The question addressed here is which of 13 crystals of three elements reaches a transverse speed of sound of 1.62 km/s, with a tolerance of 0.08 km/s. It is answered by calculating the transverse speed of sound with PBE in VASP 6.6.1, candidate by candidate.

Previous calculations give the following values of the volume per atom for the candidates.

\begin{tabular}{lrr}
\hline
candidate & structure & volume per atom (Å³) \\
\hline
Si2P2O & Cmc2\_1 & 19.0 \\
MgHfO3 & R-3 & 11.7 \\
Mg2PbO4 & spinel & 12.3 \\
LaIn2Sn & P4/mmm & 27.7 \\
Cd2TeSe & P-4m2 & 32.9 \\
LiAgS & half-Heusler & 18.1 \\
HgReO3 & cubic perovskite & 12.4 \\
Cr2CdSe4 & spinel & 22.9 \\
Lu2InN3 & Immm & 13.3 \\
In4PN3 & P-43m & 18.4 \\
GaAlSb2 & R3m & 30.1 \\
CaMg2N2 & P-3m1 & 13.4 \\
NiPtRu2 & P4mm & 13.6 \\
\hline
\end{tabular}

The search is guided by earlier results for crystals of three elements: in these, a larger volume per atom is mostly accompanied by a lower transverse speed of sound. The search begins with Cr2CdSe4, for which the calculated transverse speed of sound is 2.14 km/s. With the value too high, LaIn2Sn is chosen next for its larger volume per atom of 27.7 Å³. The calculation returns 1.88 km/s. A linear estimate from the two most recent results places the target near a volume per atom of 32.5 Å³. The closest remaining candidate is Cd2TeSe (32.9 Å³), which yields 1.61 km/s. This crystal therefore meets the target of 1.62 km/s within the tolerance and is the one sought.